The task was to find the biaxial strain in the (0001) plane that brought the volume per atom of AlBPN (P-6m2) to 13.601 Å³, within 0.030 Å³. Calculations were done with PBE+D3(BJ) in VASP. Only the settings -2.4, -1.6, -0.8 and 0 % were accessible to the calculations.

Starting at -2.4 %, we obtained 13.416 Å³. -0.8 % came next and gave 13.814 Å³. It was chosen because the value had been too low and stretching a crystal usually gives it more volume.

A linear estimate from the last two runs put the target near -1.66 %, so we ran at -1.6 %, the closest setting available. It gave 13.616 Å³. The value was within the tolerance, which ended the search.